The question is at which pressure the lattice parameter a of TiNbC2 (P4/mmm) reaches 3.1111 Å, within 0.0008 Å. Calculations with PBE in GPAW answer it. Only the settings 0, 1.5, 3 and 4.5 GPa are available for runs.

The first run, at 1.5 GPa, gives 3.1168 Å.

The result up to now is too high. The relevant fact is that pressure usually shortens the lattice parameters. This points toward 3 GPa. At 3 GPa the value is 3.1113 Å. This value counts as a match for the target of 3.1111 Å. The search ends here.